This entry follows a search through 10 crystals that contain phosphorus for an isotopically pure lattice thermal conductivity at 300 K of 43 W/(m K), within 1 W/(m K). Each candidate is calculated in turn with PBEsol, using the unnamed code. From earlier calculations, the candidates have the following values of Debye temperature:

| candidate | structure | elastic Debye temperature (K) |
|---|---|---|
| AlGa5As2P4 | P3m1 | 395 |
| Al6SbP5 | P3m1 | 451 |
| Ga6Sb5P | Pmm2 | 268 |
| Al2In2SbP3 | Amm2 | 320 |
| Ga7Sb2As2P3 | R3m | 332 |
| Al2Ga4Sb3P3 | P3m1 | 322 |
| Al5InP6 | C222 | 466 |
| Ga3In2P5 | R3m | 361 |
| Ga5AsP4 | Imm2 | 410 |
| B5SbAs3P | R3m | 658 |

Earlier results for crystals that contain phosphorus show that those with a higher Debye temperature mostly have a higher isotopically pure lattice thermal conductivity at 300 K. This helps decide which candidate to try next.

1. The search begins with Ga6Sb5P, at 14 W/(m K).
2. The result is below the target, so the next candidate should have a higher Debye temperature. Al2In2SbP3, with 320 K, comes out at 17 W/(m K).
3. Since that is too low, we pick Ga3In2P5, whose Debye temperature is higher at 361 K. Its result is 29 W/(m K).
4. Going by a linear estimate through the last two results, the target needs a Debye temperature of about 409 K. Next is Ga5AsP4, closest at 410 K, which gives 44 W/(m K).

That matches the target of 43 W/(m K), so the search ends here.